Our task is to find a crystal. It should have a transverse speed of sound of 3.789 km/s, within 0.090 km/s. The candidates are 12 crystals of three elements, and we calculate them one by one with SevenNet-0 in SevenNet 0.13.0.

For each candidate, the volume per atom has been calculated before. These values are collected below.

```
candidate         structure  volume per atom (Å³)
Sr2TeO5                C2/c                  14.8
AlRu2Mo              P4/mmm                  14.3
SrTiO3     cubic perovskite                  12.3
Ti2NbN3               P-3m1                  10.1
Cu2AgPt                P2/m                  14.5
Ba2ZnS3                 P-6                  37.7
LiInO                P4/mmm                  13.9
FeCo2Pb             Heusler                  14.0
Al2CoCu              P4/mmm                  12.6
Al3GaH12               R-3m                  11.8
CsCdCl3    cubic perovskite                  30.5
TiNbO4                 Imm2                  18.6
```

Earlier results for crystals of three elements show a trend. Those with a larger volume per atom mostly have a lower transverse speed of sound. We use this to guide our choice.

Let us begin with LiInO. Its transverse speed of sound is 2.284 km/s. The target is higher than this. We move to a crystal with a smaller volume per atom. That is Ti2NbN3, at 10.1 Å³. The result is 4.009 km/s. By a straight line through the last two points, the target lies near 10.6 Å³ in volume per atom. Al3GaH12 (11.8 Å³) is nearest and gives 3.779 km/s. That is a match. The crystal meets the target of 3.789 km/s, and the search ends after three runs.